This section records a search for the share of N replaced by P that brings the density of BN (zinc blende) to 2.974 g/cm³, with a tolerance of 0.030 g/cm³. All runs use PBE in VASP. Calculations are available only at the following settings: 0, 25, 50, 75 and 100 %.

The search begins at 50 %, which gives 3.154 g/cm³. Too high so far. To find out which way to move, a second run is made at 25 %, and it yields 3.262 g/cm³. Drawing a straight line through the last two results gives about 92 % for the target. The run is made at 100 %, the nearest available setting, and yields 2.954 g/cm³. This is within the tolerance, and the search ends after three runs.